Among 11 crystals that contain germanium, one with a minimum direct gap of 0.797 eV, within 0.040 eV, is sought. Candidates are calculated one at a time with PBEsol in FLEUR. The calculations start from structures already relaxed with rev-vdW-DF2.

Already available for each candidate is its mean atomic mass, as follows.

```
candidate    structure  mean atomic mass (u)
MgGe2SnO4         I4mm                 44.03
GeBi2Sb2Te7      P-3m1                135.61
Sc2GeSb2Te7      P-3m1                108.27
Sc2GeSb2S7       P-3m1                 52.54
Ge2SeS          Pmn2_1                 64.07
Sc2Ge2Te5        P-3m1                 97.02
GePbI2Br2         R-3m                115.57
Sc2GeSb2Se7      P-3m1                 79.90
MgGeO2          P4/nmm                 32.23
ZnGe2SnO4         I4mm                 49.17
CdGe2SnO4         I4mm                 55.05
```

Within crystals that contain germanium, mean atomic mass and minimum direct gap mostly move in opposite directions in earlier results, with a higher mean atomic mass giving a smaller minimum direct gap. This guides which candidate comes next. First up is GeBi2Sb2Te7, with a result of 0.229 eV. The result is too low. Next is Sc2Ge2Te5, whose mean atomic mass is lower at 97.02 u, and it gives 0.778 eV. This crystal is the one that was looked for, so the search ends here.